**The share of In replaced by Ga at which InN (zinc blende) reaches a target longitudinal speed of sound**

Using PBE in the unnamed code, we determine the share of In replaced by Ga at which InN (zinc blende) attains a longitudinal speed of sound of 5.35 km/s, to within 0.09 km/s. We compute this quantity only at 0, 25, 50, 75 and 100 %.

Starting at 75 %, we obtain a value of 6.60 km/s.

A second run at 25 % gives 5.69 km/s. It is needed because the first value is too high and one run does not show which way to move.

Drawing a straight line through the two latest results places the target at about 6 %. At the nearest setting, 0 %, we find 5.35 km/s.

With this value inside the tolerance around the target of 5.35 km/s, the search concludes.